## The pressure at which Cs2Se (P6_3/mmc) reaches the wanted mean nearest-neighbour distance

To find the pressure at which Cs2Se (P6_3/mmc) has a mean nearest-neighbour distance of 3.585 Å (within 0.006 Å), I did a series of r2SCAN runs with VASP 6.6.1. Bear in mind that the only settings available for runs are 0, 0.5, 1 and 2 GPa.

The first run, at 0 GPa, gave 3.654 Å. Because pressure usually brings the atoms closer together, a value that is too high tells you which side of the range to search. I therefore went to 0.5 GPa and got 3.616 Å. Going by a straight line through the two most recent runs, the target should lie near 0.91 GPa. I used the nearest available setting, 1 GPa, which gave 3.584 Å. That falls within the tolerance, so no further runs were needed.